Screening of point defects in crystals that contain bismuth for a target substitution energy

This record covers a search among 12 point defects in crystals that contain bismuth for a substitution energy of −1.55 eV within 0.30 eV. The substitution energy of each candidate was calculated individually, using HSE06 in the unnamed code.

Earlier calculations had given the following values of change in volume per atom for the candidates.

```
candidate    crystal structure                      defect  change in volume (%)
TiBi2O5                 Cmc2_1   S-doped, cell of 32 atoms                  3.58
BiFeO3                     R3c  Cr-doped, cell of 40 atoms                 −2.95
LiRuBi2O6               P2_1/c  Sn-doped, cell of 40 atoms                 −0.02
Ti4Bi2O11                 C2/m   P-doped, cell of 34 atoms                  6.05
Sr2Ca2BiSbO               I4mm   P-doped, cell of 35 atoms                 −1.96
Al4Bi2O9                  Pbam  Sb-doped, cell of 30 atoms                 −0.53
Pt2Bi2O7                 Fd-3m  As-doped, cell of 44 atoms                  0.03
Ag4SnBi                  F-43m  Sb-doped, cell of 24 atoms                 −0.55
MoBi6O12                   R-3  Ge-doped, cell of 57 atoms                  0.74
BiVO4                 I4_1/amd   P-doped, cell of 36 atoms                  8.91
Hf4BiAsP2                P-6m2  Ta-doped, cell of 32 atoms                 −0.68
Bi2S3O12                  C2/c  Sb-doped, cell of 34 atoms                  0.68
```

The choice was guided by earlier results for point defects in crystals that contain bismuth, among which a larger change in volume per atom mostly went with a higher substitution energy. The first candidate was Sb-doped Ag4SnBi, with a substitution energy of 0.22 eV. With the result too high, the search moved to a smaller change in volume per atom: Cr-doped BiFeO3 (−2.95 %), which gave −1.48 eV. The result met the target of −1.55 eV within the tolerance, so this was the crystal being sought.